## Setting the share of Nb replaced by V to match a wanted Young's modulus for NbB2 (P6/mmm)

The question here is at which share of Nb replaced by V the Young's modulus of NbB2 (P6/mmm) reaches 599 GPa, within 3 GPa. We answer it with PBEsol calculations in VASP. You can choose from 0, 33.3, 66.7 and 100 %. Other settings cannot be run.

To begin, we calculate at 33.3 %. The result is 536 GPa.

That is too low, and one run does not tell us which way to go, so we try 100 % next. It gives 598 GPa. That is close enough to 599 GPa, and the search ends after two runs.